## Selection of a crystal with a prescribed maximum zone-centre phonon frequency without LO shift from crystals of three elements

Out of 11 crystals of three elements, the search looks for one with a maximum zone-centre phonon frequency without LO shift of 1019 cm⁻¹ ± 20 cm⁻¹. Each candidate is calculated in turn with RPBE in SIESTA.

The mean atomic mass of each candidate is already known and is listed below.

| candidate | structure | mean atomic mass (u) |
|---|---|---|
| InBiF4 | Cmmm | 66.63 |
| BaTiO3 | cubic perovskite | 46.64 |
| MgSnAs2 | R3m | 73.21 |
| NbMoN2 | P4/mmm | 54.22 |
| Al2CoRh | P4/mmm | 53.95 |
| MoSiC2 | P-4m2 | 37.01 |
| Mg2GeSe3 | P-3m1 | 59.69 |
| NiPtRu2 | P4/mmm | 113.98 |
| AlInBi2 | R3m | 139.94 |
| ZrSiO4 | F-43m | 30.55 |
| LaSc3O6 | R3 | 36.98 |

The search draws on a tendency seen in earlier results for crystals of three elements, where those with a higher mean atomic mass mostly have a lower maximum zone-centre phonon frequency without LO shift. The first calculation, for InBiF4, yields 401 cm⁻¹. Since the result is below target, LaSc3O6 is chosen for its lower mean atomic mass of 36.98 u. It gives 624 cm⁻¹. Too low, so the search moves to a lower mean atomic mass. ZrSiO4, with 30.55 u, gives 1018 cm⁻¹. The search therefore ends with this crystal, having required three runs in total.